Aim: find among 8 crystals of space group C222_1 one whose maximum zone-centre phonon frequency without LO shift is 241 cm⁻¹, within 20 cm⁻¹. Candidates are run one by one with PBEsol in the unnamed code.

Earlier calculations give the following values of mean nearest-neighbour distance for the candidates.

| candidate | mean nearest-neighbour distance (Å) |
|---|---|
| SnSe2 | 2.5504 |
| NaLiAl2O4 | 1.8490 |
| SnO2 | 1.9356 |
| SiS2 | 2.1355 |
| SiSe2 | 2.2891 |
| AlGa2AsN2 | 2.0332 |
| SnSiO4 | 1.6850 |
| NaLiGa2Se4 | 2.4624 |

The choice is steered by earlier results for crystals of space group C222_1, in which mean nearest-neighbour distance and maximum zone-centre phonon frequency without LO shift mostly move in opposite directions, a larger mean nearest-neighbour distance going with a lower maximum zone-centre phonon frequency without LO shift.

First up is SiSe2, which gives 450 cm⁻¹.

Above target, hence a candidate with a larger mean nearest-neighbour distance: SnSe2, with 2.5504 Å, giving 244 cm⁻¹.

This is the crystal we were looking for, so the search stops here.